For RbLiSe (P4/nmm), the strain along [100] under uniaxial stress is varied until the volume per atom reaches 25.15 Å³ within 0.03 Å³. All runs use PET-OMat-S+D3(BJ) in UPET. Calculations can be performed at -2.4, -1.2, 0, +1.2 and +2.4 % only.

Starting at +1.2 %, the run returns 25.60 Å³. The result is too high, and because stretching a crystal usually gives it more volume, the search moves to 0 %. This run gives 25.45 Å³.

The linear estimate from the last two runs is about -2.4 %. The run at -2.4 %, the closest available setting, gives 25.14 Å³. This value is close enough to the target, and the search stops here.